Our target is a mean nearest-neighbour distance of 2.941 Å for Pb6SeS5 (C2/m), within 0.006 Å. We vary the pressure and calculate each setting with PBE in VASP 6.6.1. We restrict the search to 0, 2, 4 and 8 GPa, since the setup allows runs at these settings only.

Our first run uses 8 GPa and returns 2.880 Å. The current value is too low, and pressure usually brings the atoms closer together. The next run therefore uses 2 GPa and returns 2.958 Å. A linear estimate from the last two runs puts the target near 3.3 GPa. We run the nearest available setting, 4 GPa, and get 2.929 Å. Neither 2 GPa nor 4 GPa reaches the tolerance, although 2.941 Å lies between their results. The search therefore stops with 4 GPa as the nearest setting, giving 2.929 Å, and estimates by a straight line that the target falls at about 3.2 GPa.

The following table collects every run from the steps above in the order we carried them out.

| pressure (GPa) | mean nearest-neighbour distance (Å) |
|---|---|
| 8 | 2.880 |
| 2 | 2.958 |
| 4 | 2.929 |